Adjustment of strain along [110] under uniaxial stress to reach a prescribed density for ScN (rock salt)

For ScN (rock salt), the strain along [110] under uniaxial stress giving a density of 4.24 g/cm³ within 0.01 g/cm³ is located with PBE calculations in CP2K 2026.2. The settings available for runs are limited to -2.4, -1.2, 0, +1.2 and +2.4 %.

At 0 %, a value of 4.27 g/cm³ is obtained.

It is known that stretching a crystal usually lowers its density. With the current value too high, +1.2 % was therefore chosen next, and 4.23 g/cm³ was obtained. This is within the tolerance, and the search ends.